We search 12 crystals of space group Cm for one whose effective hole mass equals 0.10 mₑ within 0.02 mₑ. Each candidate in turn gets a calculation with r2SCAN in GPAW 26.7.0. The crystal structures come from an earlier relaxation with PBEsol.

For each candidate, the minimum direct gap is already known from earlier calculations:

\begin{tabular}{lr}
\hline
candidate & minimum direct gap (eV) \\
\hline
Al2Ga4AsP5 & 1.829 \\
AlGa4InN6 & 2.072 \\
AlGa5As2P4 & 1.792 \\
AlGaIn4P6 & 1.498 \\
Al2PN & 1.030 \\
Na2HgSiTeSe3 & 1.413 \\
RbGeI2Br & 0.859 \\
Ga2InP3 & 1.511 \\
Al2Ga4As5P & 1.467 \\
Sc5AlN6 & 1.999 \\
Ga6SbAs2P3 & 0.736 \\
CsGeI2Br & 0.814 \\
\hline
\end{tabular}

Earlier results for crystals of space group Cm show that those with a larger minimum direct gap mostly have a larger effective hole mass, and this guides the choice of the next candidate.

For AlGa4InN6, the first candidate, the calculated effective hole mass is 0.56 mₑ. Since the value is too high, we choose Al2PN, with a smaller minimum direct gap of 1.030 eV. The calculation gives 0.46 mₑ. The result lies above the target. We therefore turn to CsGeI2Br, whose minimum direct gap of 0.814 eV is smaller, and obtain 0.10 mₑ. The crystal thus fulfils the condition, and the search ends after three runs.